# Target strain normal to the plane for Ba2ZnSb2 (Ibam) and the biaxial strain in the (001) plane that gets there

The question is at what biaxial strain in the (001) plane the strain normal to the plane of Ba2ZnSb2 (Ibam) reaches -0.19 %, to within 0.04 %. It is answered by calculations with PBEsol in VASP. For reference, the available settings are -1, -0.5, +0.5 and +1 %, and no others.

A first calculation at -1 % comes out at 0.43 %. Because a crystal that is stretched in a plane usually gets thinner across it, and the current value is too high, +0.5 % is the setting to try next. It gives -0.21 %.

That is within the tolerance of the target, so the search stops here after two runs. If one interpolates between the runs, the setting for exactly -0.19 % comes out near +0.453 %.